Here the task is to find, among 12 crystals of space group R3m, a crystal whose maximum zone-centre phonon frequency without LO shift is 411.06 cm⁻¹, with a tolerance of 20.00 cm⁻¹. Each candidate is calculated separately with PBE+D3(BJ), running CP2K.

The table below lists the mean atomic mass of each candidate, which is already known.

```
candidate,mean atomic mass (u)
HgPbTeSe,154
LiAlSe2,48
Ga2In2Bi3As,134
CdSnBiP,118
Zn4CdTe2S3,73
InBSbP,70
LiAlS2,25
GeSnP2,63
GaAlSb2,85
Al2SeS,41
LiAlTe2,72
BiSbTe2Se,133
```

Earlier results for crystals of space group R3m show that those with a higher mean atomic mass mostly have a lower maximum zone-centre phonon frequency without LO shift. I use this to guide my choice.

To begin, I calculate Ga2In2Bi3As and obtain a maximum zone-centre phonon frequency without LO shift of 223.00 cm⁻¹. The value falls short, so I look for a lower mean atomic mass and pick GaAlSb2, at 85 u. Its result is 322.90 cm⁻¹. Drawing a straight line through the two latest points, I expect the target at a mean atomic mass of about 42 u. I take Al2SeS, at 41 u, the nearest one left, and obtain 480.95 cm⁻¹. From a linear estimate based on the last two results, the target should lie near a mean atomic mass of 60 u. The closest remaining candidate is GeSnP2 (63 u). It gives 410.29 cm⁻¹. The crystal I was looking for is GeSnP2, with 410.29 cm⁻¹.